## In search of the right biaxial strain in the (0001) plane: the maximum zone-centre phonon frequency without LO shift of HfSe2 (CdI2 type)

Calculations with PBE+D3(BJ), performed in GPAW, are used to locate the biaxial strain in the (0001) plane at which HfSe2 (CdI2 type) has a maximum zone-centre phonon frequency without LO shift of 220 cm⁻¹, within 1 cm⁻¹. Calculations are available only at the following settings: -3, -2, -1 and 0 %.

The first run, at −3 %, gives 232 cm⁻¹. With the extreme setting of the first run giving too high a result, every remaining candidate lay on a single side of it. Of these, −2 % was tried next, and the calculation returned 229 cm⁻¹. Since the value is approaching the target but has not reached it, the following run is at −1 %. It returns 225 cm⁻¹. On a linear estimate from the last two runs, the target lies near +0.2 %. The nearest setting on offer is 0 %, with a result of 220 cm⁻¹. With this result inside the tolerance, the search is complete after four runs.